We sought the pressure at which the lattice parameter a of TaNbN2 (Pmm2) reaches 2.8084 Å, within 0.0020 Å. The lattice parameter a was calculated with LDA in GPAW 26.7.0. Only 0, 5, 10 and 15 GPa are available as settings for the runs.

Starting at 0 GPa, we obtain 2.8391 Å. It is known that pressure usually shortens the lattice parameters. The result so far was too high, so the next setting was 5 GPa. This gave 2.8283 Å. From a straight line through the last two results, the target lies at about 14.2 GPa. At 15 GPa, the closest setting, the value is 2.8085 Å. This meets the target within the tolerance. The search required three runs.